Tuning the minimum direct gap of SiC7 (P-43m) by biaxial strain in the (001) plane

For SiC7 (P-43m), the minimum direct gap should reach 2.57 eV, give or take 0.03 eV. The setting varied is the biaxial strain in the (001) plane, and each run uses PBE in SIESTA. Runs are available only at the following settings: 0, +0.8, +1.6 and +2.4 %.

The first run, at 0 %, gives 2.97 eV.
Since the first value, taken at one end of the available settings, was too high, the remaining candidates all lie on a single side. Next comes +0.8 %, and it gives 2.77 eV.
A linear estimate based on the last two runs suggests +1.60 %. Since +1.6 % is the nearest setting available, that is where the next run goes. It gives 2.59 eV.
This is close enough to 2.57 eV, so no further runs are needed.

The following table gathers every run described so far, listed in the order they were done.

```
strain (%)  minimum direct gap (eV)
0                              2.97
0.8                            2.77
1.6                            2.59
```